## Matching a target minimum direct gap within crystals that contain phosphorus

Among 10 crystals that contain phosphorus, you look for a minimum direct gap of 1.285 eV, with a tolerance of 0.090 eV. The calculations run one by one in FLEUR with WC. A separate r2SCAN relaxation fixed the crystal structures before this step.

Here is the known mean atomic mass of each candidate.

| candidate | mean atomic mass (u) |
|---|---|
| GaInP2 (P3m1) | 61.62 |
| AlP (wurtzite) | 28.98 |
| SrCdSn2P4 (I-4) | 70.17 |
| BP (wurtzite) | 20.89 |
| Zn2Ge2AsP3 (C2) | 55.48 |
| AlP (zinc blende) | 28.98 |
| KSnP (P6_3mc) | 62.93 |
| AlIn3P4 (Cm) | 61.92 |
| ScNiP (half-Heusler) | 44.87 |
| AlGa2P3 (P3m1) | 43.23 |

Earlier results for crystals that contain phosphorus show that a higher mean atomic mass mostly goes with a smaller minimum direct gap. We use this to choose the next candidate.

You start with BP, which gives 2.726 eV. The result lies above the target. You move to a higher mean atomic mass and pick ScNiP (44.87 u), which yields 1.343 eV. That matches the target of 1.285 eV, and the search ends after two runs.